### Screening oxygen vacancies by defect formation energy

Among 12 oxygen vacancies, which one reaches a defect formation energy of 2.7 eV, to within 0.2 eV? Candidates are calculated one by one with MACE-MPA-0+D3(BJ) in MACE.

Earlier calculations already give the maximum shift of a host atom for every candidate. These values are collected in the following table.

```
candidate     crystal structure                                               defect  max. shift of a host atom (Å)
Ba6SiGeO10                I-42m           O vacancy (next to 1 Si), cell of 35 atoms                          0.132
K2TaNbO6                   Amm2            O vacancy (site 4 of 5), cell of 29 atoms                          0.139
Mg4H2O5                   P-3m1            O vacancy (site 3 of 3), cell of 43 atoms                          0.020
Y2O3                       R-3c                          O vacancy, cell of 29 atoms                          0.137
Ba2TaGaO6                P4/mmm  O vacancy (next to 1 Ga and 1 Ta), cell of 29 atoms                          0.078
MgSb2O6                P4_2/mnm            O vacancy (site 2 of 2), cell of 35 atoms                          0.201
Ta2NbSbO10                   Cm            O vacancy (site 5 of 8), cell of 27 atoms                          2.506
K3TaNb2O9                  Amm2            O vacancy (site 4 of 5), cell of 29 atoms                          0.224
SnSiO4                       P2            O vacancy (site 4 of 6), cell of 35 atoms                          0.427
Mg2SiO4                    Pbam            O vacancy (3-fold site), cell of 27 atoms                          0.064
Li4Cd2SiGeO8                 Pm            O vacancy (site 4 of 6), cell of 31 atoms                          0.268
ScAlO3                      R3c                          O vacancy, cell of 39 atoms                          0.198
```

Earlier results for oxygen vacancies show that those with a larger maximum shift of a host atom mostly have a lower defect formation energy. This guides the choice of the next candidate.

1. The O vacancy in Mg4H2O5 is calculated first and gives 7.8 eV.
2. Above target. The next choice is the O vacancy in Ta2NbSbO10, with a larger maximum shift of a host atom of 2.506 Å, giving 2.3 eV.
3. Too low, so I pick the O vacancy in SnSiO4, whose maximum shift of a host atom is smaller at 0.427 Å. Its result is 2.7 eV.

So this is the crystal that fits the target of 2.7 eV. The search ends after three runs.